Let us ask at what biaxial strain in the (001) plane the Fermi velocity of ZrN (rock salt) equals 10.57 ×10⁵ m/s, allowing a tolerance of 0.02 ×10⁵ m/s. The answer comes from calculations with LDA, made in SIESTA. We are restricted to the settings -1, 0, +1 and +2 %, since these are the only ones for which calculations can be run.

We begin at +2 % and obtain 10.17 ×10⁵ m/s. Because the opening run used a setting at the end of the range and fell short, every remaining candidate lies on a single side of it. We take +1 % next and obtain 10.36 ×10⁵ m/s. A straight line through the last two runs reaches the target at about −0.1 %. The nearest setting available is 0 %, which gives 10.56 ×10⁵ m/s. This lies within the tolerance of the target, so the search ends after three runs.